Searching crystals that contain tin for a target Debye temperature

We calculate the Debye temperature of 11 crystals that contain tin one after another, with PET-MAD-S 1.6 in UPET 0.3.1, until one lands within 10.0 K of 104.8 K.

Already known for each candidate is the mean atomic mass, listed here:

\begin{tabular}{lrr}
\hline
candidate & structure & mean atomic mass (u) \\
\hline
SrSn2 & P4\_332 & 108.3 \\
KSn2As2 & R-3m & 85.3 \\
Ru2SnSeS2 & Pc & 77.3 \\
SiGe4SnN8 & I-4 & 39.2 \\
Ag2HgSnSe4 & I-42m & 106.4 \\
GeSn2S3 & P-3m1 & 67.7 \\
SiGe3Sn2 & Imm2 & 80.6 \\
Cs2SnPbCl6 & Fm-3m & 80.4 \\
GeSn2C & Cm & 80.5 \\
Pt5SnPb & P4/mmm & 185.9 \\
CuAuSn & R-3m & 126.4 \\
\hline
\end{tabular}

Earlier results on crystals that contain tin guide the selection. Where the mean atomic mass is higher, the Debye temperature is mostly lower.

For Cs2SnPbCl6, the first candidate, the calculation gives 162.1 K. Since the value is too high, we choose KSn2As2, whose mean atomic mass is higher at 85.3 u. Its result is 207.2 K. The result for KSn2As2 moves away from the target, against the rule of thumb, so the mean atomic mass does not decide everything. Since the value is too high, we choose SrSn2, whose mean atomic mass is higher at 108.3 u. Its result is 102.8 K. That is within the tolerance, so this crystal is the one sought. The search stops here.